## Mean nearest-neighbour distance of NiCu (R-3m) as a function of thickness of a film with (11-20) faces

NiCu (R-3m): the thickness of a film with (11-20) faces that gives a mean nearest-neighbour distance of 2.3940 Å within 0.0002 Å is sought. Each run uses PBEsol in Quantum ESPRESSO. The available settings are 3.7, 4.9, 6.2 and 7.4 Å, and no others can be run.

The first calculation, at 4.9 Å, returns 2.3934 Å. Below target. One run does not show which way to go, so 7.4 Å is tried next: 2.3955 Å.

4.9 Å and 7.4 Å bracket the target. Run at 6.2 Å gives 2.3940 Å. That meets the target of 2.3940 Å within tolerance. Search closed after three runs.

For reference, the full sequence of runs is collected in the following table.

| thickness (Å) | mean nearest-neighbour distance (Å) |
|---|---|
| 4.9 | 2.3934 |
| 7.4 | 2.3955 |
| 6.2 | 2.3940 |